The density of crystals that contain oxygen and the search for a target value

Among 13 crystals that contain oxygen, the aim was to find one with a density of 1.8 g/cm³, within 0.2 g/cm³. Each candidate was calculated separately with r2SCAN+D3(BJ) in VASP. The mean atomic mass of each candidate was already known and is listed in the following table.

| candidate | mean atomic mass (u) |
|---|---|
| In2O (Pn-3m) | 82 |
| Nd2TeO2 (P-3m1) | 90 |
| CsAuO (Cmcm) | 115 |
| H2O (I4_1/amd) | 6 |
| Bi2S2O (P4/nmm) | 100 |
| ScHO2 (P6_3/mmc) | 19 |
| LaAl2BiO6 (P4_2/mcm) | 50 |
| Hg4TeSO8 (P2) | 78 |
| Hg2TeO3 (Pma2) | 96 |
| Cu2SO4 (P2/c) | 32 |
| CO2 (Pbcn) | 15 |
| H2SO4 (P2_12_12_1) | 14 |
| Sr2CuBr2O2 (I4/mmm) | 62 |

Among crystals that contain oxygen, a higher mean atomic mass had mostly come with a higher density in earlier results, so this trend was followed when picking candidates.

1. I started with Bi2S2O, which gave 7.6 g/cm³.
2. Since the result was above the target, I moved to a lower mean atomic mass and took H2O (6 u). This gave 1.7 g/cm³.

This matched the target of 1.8 g/cm³, and the search was stopped.